This search aims to find which of 13 crystals of two elements reaches a density of 2.83 g/cm³, to within 0.50 g/cm³. The calculations use AM05 in VASP, one crystal after another.

What is known beforehand is the mean atomic mass of each crystal, listed in the table below.

```
candidate   structure  mean atomic mass (u)
AlRh        CsCl type                  64.9
MoC         rock salt                  54.0
YCo5           P6/mmm                  63.9
LiMg        CsCl type                  15.6
Cu2O            Pn-3m                  47.7
IrW              Pmma                 188.0
Ti2In        P6_3/mmc                  70.2
Al3Co      Cu3Au type                  35.0
TiO2            Fd-3m                  26.6
CuAu           P4/mmm                 130.3
Ti3W5             R32                 132.9
TiSi2        fluorite                  34.7
CaGe2            R-3m                  61.8
```

Earlier results for crystals of two elements offer a useful guide: among them, a higher mean atomic mass mostly goes with a higher density. That pattern shapes the choice of which candidate to try. To start with, Al3Co is calculated and gives 4.36 g/cm³. Since the value is above the target, the search moves to a crystal with a lower mean atomic mass, namely TiO2 (26.6 u), which gives 1.82 g/cm³. Since the value is below the target, the search moves to a crystal with a higher mean atomic mass, namely TiSi2 (34.7 u), which gives 3.43 g/cm³. After three runs, the search ends without a match. Judging by the results gathered so far and the rule that steered the search, the crystal we are looking for should have its mean atomic mass somewhere between 26.6 u and 34.7 u, yet none of the candidates still untried falls in that window. The nearest result came from TiSi2, at 3.43 g/cm³.